Using PBEsol in Quantum ESPRESSO, we calculate the maximum zone-centre phonon frequency without LO shift of B6P (R-3m) at several settings of the biaxial strain in the (10-10) plane, looking for the one that gives 1108 cm⁻¹ within 4 cm⁻¹. Runs are available at -2, -1, 0, +1 and +2 % and at no other settings.

Starting at 0 %, the calculation returns 1055 cm⁻¹. Since the value is too low and one run gives no direction, we probe at -2 %. This gives 1109 cm⁻¹. That result is close enough to 1108 cm⁻¹, and we can stop.